Using SevenNet-l3i5 in SevenNet 0.13.0, I calculate the change in volume per atom of one candidate at a time until one of 8 silver-doped crystals reaches 0.81 %, within 0.02 %.

From earlier calculations I already know the distance to the site's neighbours of each candidate:

| candidate | crystal structure | defect | mean distance to neighbours (Å) |
|---|---|---|---|
| Cs4PdPtC4 | P-3m1 | Ag-doped, cell of 40 atoms | 2.073 |
| TiO2 | P4_2/mnm | Ag-doped, cell of 48 atoms | 2.109 |
| Zr2Au | I4/mmm | Ag-doped, cell of 27 atoms | 3.117 |
| NaLiAl2O4 | C2/m | Ag-doped, cell of 32 atoms | 2.370 |
| Mg3Zn5O8 | P3m1 | Ag-doped, cell of 48 atoms | 2.303 |
| Si3GeO8 | C2 | Ag-doped, cell of 24 atoms | 1.994 |
| Al2Ir | P4/mmm | Ag-doped, cell of 24 atoms | 2.658 |
| Li3Au | Fm-3m | Ag-doped, cell of 32 atoms | 2.752 |

Earlier results for silver-doped crystals show that those with a larger distance to the site's neighbours mostly have a smaller change in volume per atom. I use this to guide my choice.

For Ag-doped Si3GeO8, the first crystal I calculate, the result is 0.96 %. The result lies above the target. Next I take Ag-doped Cs4PdPtC4, with a larger distance to the site's neighbours of 2.073 Å, and obtain 1.17 %. For Ag-doped Cs4PdPtC4 the result went against the rule of thumb and away from the target. This tells me that more than the distance to the site's neighbours matters, and I go on with the search. To bring the value down, I go to a crystal with a larger distance to the site's neighbours: Ag-doped Mg3Zn5O8 (2.303 Å). It gives 1.35 %. The rule of thumb fails for Ag-doped Mg3Zn5O8: its result lies further from the target. So the distance to the site's neighbours is only part of the picture, and I keep searching. To bring the value down, I go to a crystal with a larger distance to the site's neighbours: Ag-doped Al2Ir (2.658 Å). It gives 0.80 %. This candidate is the one I wanted, found after four runs.